## The search for a specified formation energy among crystals of three elements

Which of 12 crystals of three elements has a formation energy of -2.6318 eV/atom, to within 0.1000 eV/atom? To answer this, the formation energy is calculated for one candidate at a time, with PBE in CP2K.

The mean atomic mass is already known for every candidate and is listed in the table below.

| candidate | mean atomic mass (u) |
|---|---|
| BaCrO3 (cubic perovskite) | 47 |
| CaZn4Pd (Cmmm) | 68 |
| Ni5PtSi3 (Amm2) | 64 |
| SnPS3 (P2_1/c) | 49 |
| Ti2AlGa (Cmmm) | 48 |
| TiAlMo (P3m1) | 57 |
| Ge4SnPb3 (P-43m) | 129 |
| PbAs2S4 (Pnma) | 69 |
| ZrSiO4 (Pmmm) | 31 |
| Zr3NbO8 (I4/mmm) | 41 |
| Sc5InN6 (C2/m) | 35 |
| In8AuPd (C222) | 122 |

Among crystals of three elements, a higher mean atomic mass has mostly gone together with a higher formation energy in earlier results, and this is used to choose among the candidates. We start with PbAs2S4. Its formation energy is -0.2520 eV/atom. As the result lies above the target, the next choice is ZrSiO4, with a lower mean atomic mass of 31 u. It gives -2.6662 eV/atom. Since this agrees with -2.6318 eV/atom, the crystal sought has been found, after two runs.